### Matching a target formation energy within a set of crystals of three elements

Among 14 crystals of three elements, one with a formation energy within 0.10 eV/atom of -2.66 eV/atom is sought. Calculations are performed with LDA in the unnamed code for a single candidate at a time.

Values of the mean nearest-neighbour distance from earlier calculations are listed below for all candidates.

| candidate | mean nearest-neighbour distance (Å) |
|---|---|
| TaPbS2 (P6_3/mmc) | 2.5520 |
| Al2IN (P-6m2) | 2.3714 |
| GaInN2 (P3m1) | 1.9911 |
| MnZn3S4 (Pm-3m) | 2.4780 |
| SnPbO3 (P4mm) | 2.1165 |
| TiGaO3 (R3c) | 1.9228 |
| Ti2VCu3 (P3m1) | 2.5531 |
| MnFe5Se6 (P-3m1) | 2.3816 |
| Pt3Se4S2 (R3) | 2.4398 |
| Zn5CdO6 (P3m1) | 1.9529 |
| Ti2CN (P4/mmm) | 2.1065 |
| ZrHfO4 (P2_1/c) | 2.0685 |
| Mg6As3P (R-3m) | 2.5880 |
| TaVO4 (Cmmm) | 1.9621 |

For crystals of three elements, earlier results indicate that the formation energy is mostly higher where the mean nearest-neighbour distance is larger. This trend is used to choose the next candidate.

1. The search begins with MnFe5Se6, which gives -0.19 eV/atom.
2. As the result exceeds the target, the next candidate should have a smaller mean nearest-neighbour distance. TiGaO3, at 1.9228 Å, is chosen and yields -2.60 eV/atom.

Accordingly, this is the crystal sought, and the search is concluded.